Target: a volume per atom of 15.578 Å³ for WMo (Cmmm), with a tolerance of 0.030 Å³. We vary the biaxial strain in the (100) plane and calculate each case with PBE in CP2K 2026.2. Any run has to use one of -3, -2, -1 and 0 %. Settings in between are not available.

Starting from −3 %, we obtain 15.378 Å³. The value so far is too low. Since stretching a crystal usually gives it more volume, the next setting to try is −1 %, and it gives 15.760 Å³. From the last two runs, a straight line gives about −2.0 %. Closest available is −2 %, which gives 15.562 Å³. This is close enough to 15.578 Å³, within the tolerance. The search ends after three runs.

The table below lists every run described above, in the order they were made.

```
strain (%)  volume per atom (Å³)
−3                        15.378
−1                        15.760
−2                        15.562
```